## BaSr3O4 (Pm-3m): determination of the biaxial strain in the (001) plane required for a specified in-plane stress

The aim is to establish, by rigid-ion Morse calculations in LAMMPS, the biaxial strain in the (001) plane at which the in-plane stress of BaSr3O4 (Pm-3m) equals 1.4 GPa to within 0.4 GPa. Only the settings -2, -1, +1 and +2 % are available for calculation.

The first run, at +2 %, gives 3.0 GPa.

The result stands too high, and more stretching needs more tensile stress. On that basis +1 % is chosen next and gives 1.6 GPa. The value falls within tolerance, which concludes the search after two runs.